A search among crystals of space group P1 for a given band gap

The goal is a band gap of 4.61 eV, within 0.20 eV, among 10 crystals of space group P1. The candidates are calculated one by one with PBEsol in VASP.

Each candidate's mean atomic mass is known in advance, as shown in the following table.

```
candidate,mean atomic mass (u)
NaI,74.9
Al2Cu,39.2
SiGe3,61.5
MgO,20.2
TiSi16,29.2
Al2O3,20.4
Sn2PbSb4,133.1
InGeCl5,52.1
Tl,204.4
BBi,109.9
```

Earlier results for crystals of space group P1 show that those with a higher mean atomic mass mostly have a smaller band gap, and this guides which candidate to try next. Starting with TiSi16, the band gap is 0.00 eV. Because the result is too low, we choose MgO next, whose mean atomic mass of 20.2 u is lower. Its value is 4.53 eV. That meets the target: MgO gives 4.53 eV, after two runs in total.